**Ga2In3P5 (I-4m2): share of In replaced by Al required for a given volume per atom**

For Ga2In3P5 (I-4m2), the share of In replaced by Al giving a volume per atom of 24.487 Å³, to within 0.100 Å³, was sought through a series of calculations with GFN1-xTB in tblite. Only the settings 0, 33.3, 66.7 and 100 % were open to calculation.

The search began at 33.3 %, where the calculation gave 23.539 Å³. The result was too low, and by itself it could not show the direction to take. A run at 0 % followed and gave 24.505 Å³. The target of 24.487 Å³ was thereby met within the tolerance, and the search ended after two runs.